Using PBEsol in Quantum ESPRESSO, we determine the biaxial strain in the (111) plane at which CdS (zinc blende) attains a phonon-limited hole mobility at 300 K in the strained plane of 37.46 cm²/(V s), to within 0.60 cm²/(V s). The mobility also draws on other calculations: HSE06 bands from VASP, and GGA electron–phonon couplings from Quantum ESPRESSO. We compute this quantity only at -2.25, -1.5, -0.75 and 0 %.

The search begins at 0 %, which yields 29.28 cm²/(V s). The search starts at one end of the range, where the value turns out too low. The remaining settings all lie on one side, and the run with -1.5 % returns 41.58 cm²/(V s).

From a linear estimate, the target lies at about -1.00 %. The nearest setting we can use is -0.75 %, and it yields 37.34 cm²/(V s). The result meets the tolerance, and no further runs are needed.